We calculate the mean nearest-neighbour distance of 13 crystals that contain copper one by one with PBE in VASP until one reaches 2.5377 Å within 0.0300 Å.

The table below lists the known mean atomic mass of every candidate.

\begin{tabular}{lrr}
\hline
candidate & structure & mean atomic mass (u) \\
\hline
LiCuF2 & P4/mmm & 27.1 \\
CuAg2Br2Cl & P3m1 & 79.1 \\
MgTiCu2O4 & P-6m2 & 32.9 \\
CuS & Cmcm & 47.8 \\
In3Cu2Au2Sn & Pmm2 & 123.0 \\
Cu3AuSn4 & P-3m1 & 107.8 \\
InCuPd & P3m1 & 94.9 \\
NiCu2 & fluorite & 61.9 \\
Zn4CuO5 & I-4m2 & 40.5 \\
LaScCu2O4 & C2/m & 46.9 \\
Al3Co2Cu3 & P-6m2 & 48.7 \\
TiCu & CsCl type & 55.7 \\
TlCuC2O6 & R-3 & 38.8 \\
\hline
\end{tabular}

Earlier results for crystals that contain copper show that those with a higher mean atomic mass mostly have a larger mean nearest-neighbour distance. This guides the choice of candidates.

The first candidate is Zn4CuO5, and its mean nearest-neighbour distance comes out as 1.9962 Å. Since the result is too low, the next candidate has a higher mean atomic mass. We choose CuAg2Br2Cl (79.1 u) and obtain 2.7663 Å. From a linear estimate through the last two results, the target lies at a mean atomic mass of about 67.6 u. The closest remaining crystal, NiCu2 (61.9 u), gives 2.3785 Å. After three runs, the search ends without a match. The results so far and the rule that guides the search place the wanted crystal at a mean atomic mass between 61.9 u and 79.1 u, yet none of the untried candidates falls in this range. The closest result is that of NiCu2, at 2.3785 Å.